### The band gap of crystals that contain sulfur: a targeted search

We look for a crystal among 13 crystals that contain sulfur whose band gap is 1.66 eV, to within 0.07 eV. Each candidate is calculated separately with PBE+D3(BJ), using Quantum ESPRESSO. All structures come from a preceding relaxation carried out with PBEsol.

For every candidate, the mean atomic mass is known beforehand. It is given in the following table.

| candidate | mean atomic mass (u) |
|---|---|
| Sb2TeS2 (I4/mmm) | 87 |
| MgCdSeS (Pmm2) | 62 |
| NaBiSeS (R3m) | 86 |
| Ca8Bi4SO (Cmmm) | 86 |
| Hg6Se5S (P3m1) | 136 |
| Zn4CdS5 (R3m) | 53 |
| MgCu3Se2S2 (P3m1) | 55 |
| Hg8Se3S5 (P3m1) | 125 |
| ZnHgTeS (P3m1) | 106 |
| Cd2HgSe2S (Imm2) | 103 |
| Cd6Se5S (P3m1) | 92 |
| Cd2HgS3 (I-4m2) | 87 |
| MgCdS2 (I-42d) | 50 |

Previous results for crystals that contain sulfur suggest a rule we can use here: a higher mean atomic mass mostly comes with a smaller band gap. We pick candidates accordingly.

1. We start with Hg6Se5S and obtain a band gap of 0.00 eV.
2. Since we are below the target, we move to a lower mean atomic mass. NaBiSeS, at 86 u, gives 1.33 eV.
3. Too low. The next candidate should have a lower mean atomic mass, so we take MgCdSeS, whose mean atomic mass is 62 u. Result: 1.69 eV.

That meets the target of 1.66 eV, so the search stops with this crystal.